Question: at which pressure does the volume per atom of La2AlRuO6 (P4/mmm) reach 11.42 Å³, within 0.01 Å³? The answer is obtained from PBEsol calculations in VASP 6.6.1. Calculations are available only at 0, 1.5, 3 and 4.5 GPa.

Starting at 4.5 GPa, the value obtained is 11.19 Å³. It is known that pressure lowers the volume per atom. As the value so far is too low, the search continued with 3 GPa. The result was 11.26 Å³. A straight line through the last two runs reaches the target at about -0.4 GPa. The nearest available setting is 0 GPa, which gives 11.42 Å³. This is within the tolerance of the target, and the search ends.